## Finding the pressure at which Ru (hcp) reaches a target density

I ask at which pressure the density of Ru (hcp) reaches 12.81 g/cm³, within 0.01 g/cm³, and answer this with vdW-DF-cx calculations in Quantum ESPRESSO. I could only run calculations at 0, 2, 4 and 8 GPa, so the answer is restricted to these settings.

I start at 0 GPa and obtain 12.53 g/cm³.

At this point my result was too low. It is known that pressure raises the density, so the next setting I chose was 4 GPa, and it yielded 12.67 g/cm³.

Following a straight line through the last two runs, the target should lie near 8.0 GPa. The nearest available setting, 8 GPa, gives 12.81 g/cm³.

This is close enough to 12.81 g/cm³ to meet the tolerance, and I stopped there.

All calculations described above appear in the following table, in the order they were made.

| pressure (GPa) | density (g/cm³) |
|---|---|
| 0 | 12.53 |
| 4 | 12.67 |
| 8 | 12.81 |